# The biaxial strain in the (001) plane at which Ti2Al3Ru (I-4m2) reaches the density I was after

At which biaxial strain in the (001) plane does the density of Ti2Al3Ru (I-4m2) come to 4.76 g/cm³, within 0.01 g/cm³? I tried to answer this with PBE calculations in SIESTA. The settings available to me were limited to -1.2, 0, +1.2 and +2.4 %.

At 0 %, the result is 4.86 g/cm³. So far the value was too high. It is well established that stretching a crystal usually lowers its density, so the next setting to try was +1.2 %, and it gave 4.81 g/cm³. The linear estimate from the last two runs is about +2.4 %. The nearest setting I can use is +2.4 %, which gives 4.76 g/cm³. That result lies within the tolerance, so three runs were all it took.